This search targets a volume per atom of 25.50 Å³ (within 0.05 Å³) for CdS (zinc blende), varying the biaxial strain in the (110) plane. All runs use Stillinger-Weber in LAMMPS 22 Jul 2025. Runs can be performed at 0, +0.75, +1.5 and +2.25 %, but not at any intermediate setting.

A first run at 0 % gives 24.83 Å³.

Because stretching a crystal usually gives it more volume, a value that is too low points toward +1.5 %. That run gives 25.39 Å³.

Not far enough yet. Continuing to +2.25 % gives 25.66 Å³.

We close the search with +1.5 % as the best setting, at 25.39 Å³, though it is outside the tolerance. The target of 25.50 Å³ lies between the results for the neighbours +1.5 % and +2.25 %, and a straight line between them meets it at about +1.81 %.

The table below lists all runs described above, in the order in which they were made.

```
strain (%)	volume per atom (Å³)
0	24.83
1.5	25.39
2.25	25.66
```